The aim is to find, among 11 crystals that contain silver, one with a formation energy of -0.264 eV/atom to within 0.060 eV/atom. Candidates are calculated one after another using SevenNet-0 in SevenNet.

Known values of the mean atomic mass for all candidates appear in the table below.

| candidate | mean atomic mass (u) |
|---|---|
| In2Ag3BiO6 (C2/m) | 72 |
| In2Ag2Au3Sn2 (Imm2) | 142 |
| CuAg6Pd5Sn4 (Fmm2) | 107 |
| KAgF3 (I4/mcm) | 41 |
| BaAg2AsP (I4mm) | 92 |
| AgW3 (Cmmm) | 165 |
| Ba2Cu3AgO4 (C2/m) | 64 |
| Al4NiAgRu2 (R-3m) | 60 |
| NaAgO (I4/mmm) | 49 |
| In2CuAg (P3m1) | 100 |
| CoAg3 (Cmmm) | 96 |

Guided by earlier results for crystals that contain silver, in which a higher mean atomic mass mostly came with a higher formation energy, the search picks its candidates accordingly.

For the first candidate, KAgF3, the formation energy comes out as -1.832 eV/atom. A higher mean atomic mass is needed after this low result, and In2Ag2Au3Sn2, at 142 u, is calculated next, giving -0.139 eV/atom. A lower mean atomic mass is needed after this high result, and CuAg6Pd5Sn4, at 107 u, is calculated next, giving -0.231 eV/atom. This crystal is therefore the one sought, and the search ends.